The aim is to find the strain along [11-20] under uniaxial stress at which the density of SiC (P6_3mc) reaches 3.192 g/cm³, within 0.004 g/cm³. This is determined by a series of Tersoff calculations in LAMMPS. Calculations are available only at the following settings: -2, -1, 0, +1 and +2 %.

Starting at 0 %, one obtains 3.215 g/cm³. The result up to this point is too high. Given that stretching a crystal usually lowers its density, the setting +2 % is examined next. It gives 3.172 g/cm³.

A linear estimate from the two latest runs gives approximately +1.1 %. The nearest available setting is +1 %, where the result is 3.193 g/cm³. With this result inside the tolerance, the search is complete after three runs.

The complete set of runs, arranged in the order in which they were made, is given in the table below.

\begin{tabular}{lr}
\hline
strain (\%) & density (g/cm³) \\
\hline
0 & 3.215 \\
2 & 3.172 \\
1 & 3.193 \\
\hline
\end{tabular}